# Crystals of space group P4/mmm with a prescribed linear thermal expansion coefficient at 300 K

Among 13 crystals of space group P4/mmm, one with a linear thermal expansion coefficient at 300 K of 11.34 ×10⁻⁶/K, within 0.50 ×10⁻⁶/K, is sought. Candidates are calculated one at a time with PET-OMAD-S in UPET. The bulk modulus of each candidate, known from earlier calculations, is listed below.

| candidate | bulk modulus (GPa) |
|---|---|
| KCu4S3 | 50.03 |
| K2HCl | 15.98 |
| Cd3SnSe4 | 63.71 |
| Cd3SnS4 | 71.81 |
| TaCu2Ir | 229.19 |
| IrRu | 344.91 |
| Cd3SnTe4 | 48.98 |
| MgCdO2 | 149.20 |
| NbRhIr2 | 276.34 |
| SrCa2BiN | 52.42 |
| ZrTiN2 | 256.49 |
| ZnNi | 160.76 |
| ScZrN2 | 226.97 |

The choice is guided by earlier results for crystals of space group P4/mmm, in which the linear thermal expansion coefficient at 300 K is mostly smaller where the bulk modulus is higher.

For MgCdO2, the first candidate, the linear thermal expansion coefficient at 300 K comes out as 16.00 ×10⁻⁶/K.

Since the result is too high, ScZrN2 is taken next, with its higher bulk modulus of 226.97 GPa. It gives 6.08 ×10⁻⁶/K.

A linear estimate from the last two results places the target near a bulk modulus of 185.73 GPa. The closest remaining candidate is ZnNi (160.76 GPa), which gives 11.57 ×10⁻⁶/K.

The result meets the target of 11.34 ×10⁻⁶/K within the tolerance, so this is the crystal sought.